At what strain along [11-20] under uniaxial stress does the mean nearest-neighbour distance of HfTaMoC3 (P-3m1) come to 2.206 Å? A result within 0.001 Å is accepted, and each run is made with PBEsol in GPAW. Calculations can be carried out at the following settings only: -2.25, -1.5, -0.75 and 0 %.

At -1.5 %, the calculation yields 2.201 Å.

It is known that stretching a crystal usually moves its atoms apart. With the current value too low, the setting is therefore moved to -0.75 %, and 2.206 Å is obtained. The result agrees with the target within the tolerance, so the search is stopped after two runs.